There are 12 crystals that contain nickel to choose from, and the one wanted has a longitudinal speed of sound of 5.745 km/s, to within 0.070 km/s. Its longitudinal speed of sound is found by calculations with PET-OMAD-S in UPET 0.3.1, done for one candidate after another. For every candidate, the mean atomic mass is already available, as shown below.

| candidate | mean atomic mass (u) |
|---|---|
| NiIrSi4 (P4/mmm) | 61 |
| TiNiSn (half-Heusler) | 75 |
| AlNi (R-3m) | 43 |
| MgNi3C (Pm-3m) | 42 |
| NiRu2Mo (P-6m2) | 89 |
| NbNiRuSi2 (I-4m2) | 62 |
| Y3ScNi4Bi4 (P-43m) | 115 |
| NiIr3 (P-6m2) | 159 |
| Ni3S2 (R32) | 48 |
| YNi2B2C (I4/mmm) | 40 |
| ZrTiNi2Sn2 (P-4m2) | 82 |
| Sc4NiPd3Sb4 (P-43m) | 87 |

Earlier results for crystals that contain nickel show that those with a higher mean atomic mass mostly have a lower value of the longitudinal speed of sound. This was used to guide the choice of candidates. For the first candidate, AlNi, the calculated longitudinal speed of sound is 6.124 km/s. The value is too high. The next choice is therefore NiIrSi4, which has a higher mean atomic mass of 61 u, and its result is 5.777 km/s. This is within the tolerance of the target, so this crystal is the one that was looked for.